# Searching crystals of space group Amm2 for a set effective hole mass

Among 11 crystals of space group Amm2, the aim was an effective hole mass of 0.8 mₑ to within 0.1 mₑ. Each candidate was calculated in turn with r2SCAN in VASP 6.6.1. All structures had first been relaxed with PBE. Values of minimum direct gap for all candidates were already available from earlier calculations:

| candidate | minimum direct gap (eV) |
|---|---|
| Ga3AlAs4 | 0.84 |
| HfGeO3 | 3.37 |
| Ba2ScNbO6 | 2.16 |
| KScTi2O6 | 3.49 |
| KScHf2O6 | 4.10 |
| KScZr2O6 | 4.17 |
| Zn3CdO4 | 0.63 |
| Zn3CdTe4 | 1.34 |
| Zn3CdS4 | 2.09 |
| ScNbGe2O6 | 3.32 |
| Mg2Cd2Te3Se | 1.62 |

Among crystals of space group Amm2, earlier results had shown that the effective hole mass was mostly larger where the minimum direct gap was larger. We used this to pick candidates. The first candidate was Zn3CdS4, with an effective hole mass of 0.4 mₑ. The value fell short of the target, so we moved to a larger minimum direct gap and took ScNbGe2O6 (3.32 eV), which gave 0.9 mₑ. This was the crystal being looked for, and the search ended there.